# Searching crystals that contain mercury for a given band gap

Which of 10 crystals that contain mercury has a band gap of 2.21 eV, within 0.09 eV? The band gap was calculated for one candidate at a time with PBE+D3(BJ) in Quantum ESPRESSO 7.5. The geometries were taken from an earlier relaxation performed with PBEsol. The following table gives the previously known mean atomic mass for every candidate.

```
candidate             mean atomic mass (u)
Mg5Cd2Hg3TeSeS8 (Pm)                    71
K2HgO2 (I4/mmm)                         62
RbK3Hg2O4 (Amm2)                        67
ZnHgO2 (P3m1)                           74
Cs2HgS2 (Pbam)                         106
ZnHgPI (Pmm2)                          106
HgZnTe2 (R3m)                          130
CdHg4Te4Se (R3m)                       150
HgTe (wurtzite)                        164
Cd2HgS3 (I-4m2)                         87
```

Among crystals that contain mercury, a higher mean atomic mass has in earlier results mostly gone together with a smaller band gap, and the search makes use of this. The search begins with ZnHgO2, which gives 0.00 eV. The next candidate is K2HgO2, selected for its lower mean atomic mass of 62 u, since the previous value was too low. Its result is 2.21 eV. Since the value is within the tolerance, this crystal is identified as the one sought, and no further candidates need to be examined.